The search determines the pressure at which the mean nearest-neighbour distance of Ca5Se4O (I4/mmm) reaches 2.634 Å to within 0.004 Å, using PBEsol calculations in Quantum ESPRESSO 7.5. The runs are restricted to 0, 2, 4 and 8 GPa.

The first run, at 0 GPa, gives 2.672 Å. The result is too high, and because pressure usually brings the atoms closer together, the correction points toward 2 GPa. The run there gives 2.651 Å. A straight line through the last two runs reaches the target at about 3.6 GPa, and the nearest available setting, 4 GPa, gives 2.632 Å. This meets the target within the tolerance and concludes the search.